The question here is at which share of In replaced by Al the lattice parameter a of GaIn3P4 (Pm) comes to 6.69 Å, to within 0.02 Å. Calculations with SCAN in VASP are used to find it. Only the following settings can be computed: 0, 33.3, 66.7 and 100 %.

At 66.7 %, the first calculation yields 6.46 Å.

We are too low so far, but one point alone does not show the direction. A run at 33.3 % gives 6.57 Å.

The last step went the right way but not far enough, so we go further, to 0 %. This gives 6.70 Å.

Since this falls within the tolerance, the search ends after three runs.

To hit 6.69 Å exactly, interpolation between the runs suggests a setting of about 2.6 %.